The formation energy across crystals that contain selenium and the choice of a candidate

We search 10 crystals that contain selenium for a crystal with a formation energy of -1.09 eV/atom, accepting deviations up to 0.02 eV/atom. Each candidate is calculated separately with PBE+D3(BJ) in GPAW 26.7.0. The table below gives, for each candidate, the volume per atom obtained in earlier calculations.

| candidate | structure | volume per atom (Å³) |
|---|---|---|
| NbSe2 | P-6m2 | 20.643 |
| Si2SeS3 | Cm | 24.553 |
| Al2Ga9InSe12 | P31m | 25.152 |
| ZrSe3 | P2_1/m | 22.994 |
| TaMo3Se2S6 | P3m1 | 18.227 |
| In4TeSeS2 | P3m1 | 28.736 |
| GaSb3Te5Se | Pm | 29.167 |
| NbReSeS3 | P3m1 | 18.396 |
| Hf2TaSe3S3 | P3m1 | 21.781 |
| HfTiSn3Se5S5 | P3m1 | 22.939 |

In earlier results for crystals that contain selenium, those with a larger volume per atom have mostly shown a higher formation energy too, and the selection of candidates relies on this.

1. The search starts with In4TeSeS2, whose formation energy is calculated to be -0.47 eV/atom.
2. Because the last result is too high, we move to Hf2TaSe3S3, whose volume per atom of 21.781 Å³ is smaller. The calculation yields -1.31 eV/atom.
3. By a straight line through the last two results, the target lies near a volume per atom of 23.603 Å³. ZrSe3 comes closest among the rest (22.994 Å³) and gives -1.09 eV/atom.

The crystal therefore matches the target within the tolerance and is the one the search was looking for.